**Which of the crystals that contain indium meets a target effective hole mass**

Target: an effective hole mass of 1.512 mₑ, within 0.070 mₑ. Candidates: 12 crystals that contain indium. Method: PBE in CP2K 2026.2, one calculation per candidate. The geometries come from an earlier relaxation with r2SCAN.

For every candidate, earlier calculations provide the band gap, listed below.

```
candidate,structure,band gap (eV)
Al5In2As6P,Cm,1.24
GaInP2,Cm,0.56
Y5Sc3In4N12,I-4m2,0.48
LuScIn2O6,I-42m,1.74
Ba4NbInO8,C2/m,2.59
ZrIn2PbO6,R32,1.83
GaIn4P5,R3m,0.47
GaInBN3,P3m1,1.00
Rb2KInF6,Fm-3m,5.50
AlInO3,P6_3/mmc,2.35
Y2ScAl8InN12,Cm,2.83
Sc2InBN4,P3m1,1.06
```

In earlier results for crystals that contain indium, a larger effective hole mass mostly came with a larger band gap, so the band gap serves as a guide.

The first candidate is Sc2InBN4, with an effective hole mass of 0.605 mₑ.

That is too low, so a crystal with a larger band gap is next: Y2ScAl8InN12, whose band gap is 2.83 eV. It gives 1.485 mₑ.

That matches 1.512 mₑ closely enough, so this crystal is the one.